### Selection among crystals of space group I-4m2 by refractive index

The aim is to identify which of 8 crystals of space group I-4m2 has a refractive index of 2.253, within 0.020. The refractive index is calculated for one candidate at a time, using PBE in VASP 6.6.1.

Values of the band gap from earlier calculations are available for each candidate and are shown in the table below.

| candidate | band gap (eV) |
|---|---|
| TaNbB2O8 | 2.90 |
| ZrHfO4 | 4.04 |
| TaAlO4 | 2.33 |
| Si4GeC5 | 1.40 |
| LuTaO4 | 2.63 |
| AlGa4P5 | 1.61 |
| HfTiSiGeO8 | 2.70 |
| Zr2TiSnO8 | 3.34 |

Previous calculations on crystals of space group I-4m2 show a tendency for the refractive index to be lower when the band gap is larger. This tendency informs the choice of the next candidate.

The first candidate is TaNbB2O8, whose refractive index comes out as 2.359.

Being above the target, this result points to a crystal with a larger band gap. Zr2TiSnO8, whose band gap is 3.34 eV, gives 2.248.

The target of 2.253 is met by Zr2TiSnO8, which gives 2.248. In total, two runs were required.